Tuning the strain normal to the plane of GaIn3Sb2As2 (Fmm2) by varying the biaxial strain in the (001) plane

For GaIn3Sb2As2 (Fmm2), find the biaxial strain in the (001) plane that gives a strain normal to the plane of 0.885 %, within 0.200 %. Method PBEsol, program GPAW. Settings other than -1.5, -0.75, +0.75 and +1.5 % cannot be run.

First run at −1.5 %: 1.583 %. Because a crystal that is stretched in a plane usually gets thinner across it and the current value is too high, +0.75 % is tried next. It gives −0.807 %. By a linear estimate the target lies at about −0.84 %. Next run at −0.75 %, the nearest setting: 0.796 %. The target of 0.885 % is met within tolerance, so the search stops here.